A search over crystals that contain tin for a given minimum optical phonon frequency

The question here is which of 9 crystals that contain tin has a minimum optical phonon frequency of 87.61 cm⁻¹, within 4.00 cm⁻¹. The minimum optical phonon frequency is calculated with PET-OMat-S in UPET, one candidate at a time.

For reference, these are the bulk moduli of the candidates, known from earlier calculations:

| candidate | bulk modulus (GPa) |
|---|---|
| Nb2VSn (Ama2) | 140.4 |
| Si4SnC5 (I-4m2) | 185.8 |
| PdPtSn2 (P-3m1) | 108.1 |
| InCu9Sn2 (P-6m2) | 85.6 |
| Sc2Ag2Sn (P4/mbm) | 77.7 |
| TiSnSe2S2 (Cm) | 34.2 |
| Sc2Ni2SnSe (R3m) | 94.0 |
| GeSnC6 (P-42m) | 217.1 |
| SiGe2Sn (P-4m2) | 54.7 |

For crystals that contain tin, earlier results suggest that the bulk modulus and the minimum optical phonon frequency mostly rise together: a higher bulk modulus tends to mean a higher minimum optical phonon frequency. I chose the candidates with this in mind.

1. First came Sc2Ag2Sn. Its minimum optical phonon frequency came out at 50.05 cm⁻¹.
2. The result lies below the target. The next candidate was PdPtSn2, with a higher bulk modulus of 108.1 GPa, and it gave 90.31 cm⁻¹.

Since that is close enough to 87.61 cm⁻¹, this crystal is the one the search was meant to find, and the search ends after two runs.